Using PBEsol in VASP 6.6.1, candidates from 9 crystals of space group P6/mmm are calculated one after another to find an entropy at 298 K of 38.37 J/(K·mol of atoms), within 1.00 J/(K·mol of atoms).

Each candidate's mean nearest-neighbour distance, known from earlier calculations, appears in the following table.

| candidate | mean nearest-neighbour distance (Å) |
|---|---|
| Hf3TiB8 | 2.01 |
| YB2 | 2.16 |
| LuB2 | 2.11 |
| LaCu5 | 2.57 |
| LuCo3B2 | 2.18 |
| YCo3B2 | 2.19 |
| CaPt5 | 2.73 |
| Mg3TiB8 | 1.99 |
| TaAl2 | 2.64 |

In earlier results for crystals of space group P6/mmm, the entropy at 298 K is mostly higher where the mean nearest-neighbour distance is larger. This is used to choose the next candidate.

First in line is LuB2, whose entropy at 298 K is 16.62 J/(K·mol of atoms). Too low. Next comes TaAl2, whose mean nearest-neighbour distance is larger, at 2.64 Å, and its result is 29.12 J/(K·mol of atoms). Since the result is below the target, the next candidate has a larger mean nearest-neighbour distance. The choice is CaPt5 (2.73 Å), which gives 41.35 J/(K·mol of atoms). Here the screening comes to an end with no hit. The rule behind the search, together with the results so far, calls for a mean nearest-neighbour distance between 2.64 Å and 2.73 Å, and the list of untried candidates holds none in that range. With 41.35 J/(K·mol of atoms), the value for CaPt5 was the closest.